We search for the biaxial strain in the (11-20) plane that brings the phonon-limited electron mobility at 300 K normal to the strained plane of MgAl2C2 (P-3m1) to 196.09 cm²/(V s), with a tolerance of 4.00 cm²/(V s). Each run uses PBEsol in Quantum ESPRESSO 7.5. The mobility also draws on other calculations: HSE06 bands from VASP, and GGA electron–phonon couplings from Quantum ESPRESSO. The calculations can be set up for the following settings and no others: -1.6, -0.8, 0, +0.8 and +1.6 %.

We start at 0 % and obtain 232.04 cm²/(V s). The result exceeds the target. A second run at +0.8 % is needed to see the trend, and it yields 198.18 cm²/(V s). The result lies within the tolerance, and the target of 196.09 cm²/(V s) is met after two runs.